Adjusting thickness of a film with (001) faces to reach a target density of states near the Fermi level in AlNi (P2_13)

To find the thickness of a film with (001) faces at which AlNi (P2_13) has a density of states near the Fermi level of 0.37 states/eV per atom within 0.01 states/eV per atom, runs at several settings are calculated with PBE in FLEUR. Calculations are available only at 4.6, 6.9, 9.3 and 11.6 Å.

Starting at 4.6 Å, the result is 0.58 states/eV per atom. The search began at the end of the range of settings, where the result came out too high. This leaves settings on one side only. With 9.3 Å the calculation gives 0.37 states/eV per atom. That is close enough to the target of 0.37 states/eV per atom, and the search stops here.